## Screening crystals that contain caesium for a desired minimum direct gap

Among 11 crystals that contain caesium, one with a minimum direct gap of 1.58 eV within 0.10 eV is sought. Candidates are calculated one after the other with HSE06 using VASP. The calculations were performed on crystal structures that had first been relaxed with PBEsol.

The mean atomic mass of each candidate is already known and is listed in the following table.

| candidate | structure | mean atomic mass (u) |
|---|---|---|
| Cs2TiCu2Se4 | P4_2/mcm | 84.1 |
| CsSO2F | Pnma | 43.2 |
| Cs2CuBiF6 | Fm-3m | 65.2 |
| CsTiTlCl6 | P3m1 | 66.4 |
| CsInP2S6 | Imm2 | 50.2 |
| CsAu | CsCl type | 164.9 |
| CsRbNiF6 | F-43m | 43.5 |
| CsSnI2Cl | Pmmm | 108.2 |
| CsS3F | R3m | 49.6 |
| CsCaHfNbO6 | F-43m | 54.0 |
| Cs2LiSbBr6 | P4/mmm | 87.4 |

In selecting candidates, use is made of the observation, based on earlier results for crystals that contain caesium, that a higher mean atomic mass is mostly associated with a smaller minimum direct gap. As the first candidate, CsS3F is calculated, yielding a minimum direct gap of 3.00 eV. The result is above the target, which points to a crystal with a higher mean atomic mass. For Cs2TiCu2Se4, with a mean atomic mass of 84.1 u, the value obtained is 2.65 eV. To lower the result, a candidate with a higher mean atomic mass is selected, namely CsSnI2Cl (108.2 u). It yields 2.31 eV. A straight line through the last two results places the target at a mean atomic mass of about 159.9 u. Of the remaining candidates, CsAu comes nearest, with 164.9 u, and it gives 1.52 eV. The result matches the target of 1.58 eV within the tolerance, so this crystal is identified as the one sought.